Calculations with PBE in VASP were used to find which of 12 crystals of space group Cmcm has an effective electron mass of 0.30 mₑ, within 0.02 mₑ. We calculated one candidate at a time.

The table below lists the band gap of each candidate, taken from earlier calculations.

| candidate | band gap (eV) |
|---|---|
| SrZnTeO | 1.353 |
| CsKCl2 | 4.463 |
| BaSrHf2O6 | 3.813 |
| BaZr2PbO6 | 3.033 |
| BaCaZr2O6 | 3.457 |
| Si | 0.519 |
| SrCdTeO | 0.295 |
| K2CuSb | 1.119 |
| Na2WO4 | 4.453 |
| TaCuO3 | 1.538 |
| CuBF4 | 1.868 |
| Ca4BiSbO | 0.858 |

For crystals of space group Cmcm, earlier results indicate that the effective electron mass is mostly larger where the band gap is larger. The choice of candidates follows this trend.

We started with BaZr2PbO6, which gave 0.66 mₑ.

Since the value was above the target, we chose a crystal with a smaller band gap. The choice was K2CuSb, at 1.119 eV, which gave 0.42 mₑ.

The last result exceeded the target. We therefore moved to a smaller band gap and calculated Si (0.519 eV), obtaining 0.30 mₑ.

It is therefore the crystal that was looked for. The search required three runs.